Ca2ZrSnS6 (P2_1/c): band gap as a function of biaxial strain in the (001) plane

For Ca2ZrSnS6 (P2_1/c), the biaxial strain in the (001) plane was sought at which the band gap equalled 1.063 eV to within 0.020 eV. The band gap was calculated with r2SCAN using VASP 6.6.1. No settings other than -0.8, 0, +0.8 and +1.6 % could be used for the runs.

The first run, at 0 %, gave 1.014 eV. Being too low, the result called for a second run, since one run alone did not indicate the direction. At +1.6 %, the value was 0.851 eV.

Drawing a straight line through the two most recent results gave an estimate of about -0.48 %. At -0.8 %, the nearest setting available, the value was 1.100 eV. The search ended without a setting inside the tolerance. Results at the adjacent settings -0.8 % and 0 % bracketed the target of 1.063 eV, with -0.8 % the closer at 1.100 eV. Interpolating linearly, the target would have been reached at roughly -0.46 %.